Screening crystals that contain yttrium for a target formation energy

Among 11 crystals that contain yttrium, which one has a formation energy of -0.468 eV/atom, to within 0.100 eV/atom? Candidates are calculated one after the other with r2SCAN in VASP 6.6.1.

Earlier calculations provide the mean nearest-neighbour distance for every candidate, as summarised in the following table.

| candidate | structure | mean nearest-neighbour distance (Å) |
|---|---|---|
| YVNi2Sn2 | R3m | 2.4854 |
| LaYCu2Sb4 | P4mm | 2.8967 |
| YAl2 | cubic Laves | 2.9352 |
| Y2O3 | Pccn | 2.2069 |
| YIn3 | Cu3Au type | 3.2648 |
| LaYSi2O7 | C2/c | 1.7518 |
| Y2BeP2S | P-6m2 | 2.3900 |
| La3Y3Ta2O14 | Pm | 2.1075 |
| YOF | P4/nmm | 2.3174 |
| LuYSi2O7 | C2/m | 1.7371 |
| Y2AlGaN4 | P3m1 | 2.0247 |

In earlier results for crystals that contain yttrium, those with a larger mean nearest-neighbour distance have mostly shown a higher formation energy. The search makes use of this relation when selecting candidates.

1. The search begins with Y2AlGaN4. Its formation energy is calculated to be -1.268 eV/atom.
2. The value lies below the target. The search therefore moves to YOF, whose mean nearest-neighbour distance of 2.3174 Å is larger, and obtains -4.245 eV/atom.
3. The outcome for YOF runs against the rule of thumb, as it moves away from the target. The mean nearest-neighbour distance is therefore not a complete guide, and further candidates are considered. Being below the target, this result points to a crystal with a larger mean nearest-neighbour distance. YIn3, whose mean nearest-neighbour distance is 3.2648 Å, gives -0.540 eV/atom.

The value agrees with the target of -0.468 eV/atom within the tolerance, so this crystal is the one being looked for.